The question considered here is the pressure at which WMo3Te8 (Imm2) attains a density of 8.4 g/cm³, with a tolerance of 0.1 g/cm³. Calculations with rev-vdW-DF2, carried out in VASP, are used to answer it. Calculations are available only at 0, 1.5, 3, 4.5 and 6 GPa.

The search begins at 0 GPa, where the result is 8.1 g/cm³. The value obtained so far is too low. Since pressure raises the density, the next setting is 3 GPa, which gives 8.7 g/cm³. On a linear estimate from the last two points, the target would be met at about 1.5 GPa. A run at 1.5 GPa, the nearest setting available, gives 8.4 g/cm³. This satisfies the tolerance. The search therefore ends, having required three runs in total.

All runs are listed in the following table in the order of their execution.

| pressure (GPa) | density (g/cm³) |
|---|---|
| 0 | 8.1 |
| 3 | 8.7 |
| 1.5 | 8.4 |